Finding the pressure that gives GaCuO2 (R-3m) a wanted change in volume per atom

Using PBEsol in the unnamed plane-wave code, the change in volume per atom of GaCuO2 (R-3m) is calculated at several values of the pressure until it comes to -5.60 %, within 0.20 %. The available settings are 2.5, 5, 7.5 and 10 GPa. Runs at other values are not possible.

The first run, at 5 GPa, gives -2.92 %.

This is too high, and one run does not show which way to go, so a second run is made at 10 GPa. It gives -5.46 %.

With this, the target -5.60 % is met within the tolerance. The search is complete.